Tuning the volume per atom of Cu3Ag3Sn2 (Pm) by strain along [001] under uniaxial stress

Looking for the strain along [001] under uniaxial stress that gives Cu3Ag3Sn2 (Pm) a volume per atom of 16.096 Å³ (within 0.004 Å³). Using PBEsol in VASP 6.6.1. The available settings are -1, 0, +1 and +2 %. Nothing in between can be run.

First run at -1 %: 16.048 Å³. So far the value is too low. We know that stretching a crystal usually gives it more volume. That points to +1 %, which gives 16.099 Å³. This is within the tolerance of the target. The search ends. Interpolation puts exactly 16.096 Å³ at roughly +0.88 %.